### Search for the share of As replaced by P that gives Ga2In2Sb3As (Cm) the wanted lattice parameter b

Here the question is at what share of As replaced by P the lattice parameter b of Ga2In2Sb3As (Cm) comes to 4.370 Å within 0.001 Å, and it is answered by r2SCAN calculations run in the unnamed plane-wave code. Only the settings 0, 33.3, 66.7 and 100 % were accessible in the calculations.

The first run, at 33.3 %, gives 4.390 Å.

Because the value is too high and one point alone gives no direction, the next run is placed at 66.7 %. It yields 4.382 Å.

Moving in the same direction but further, to 100 %, yields 4.370 Å.

With this value inside the tolerance, the search is complete.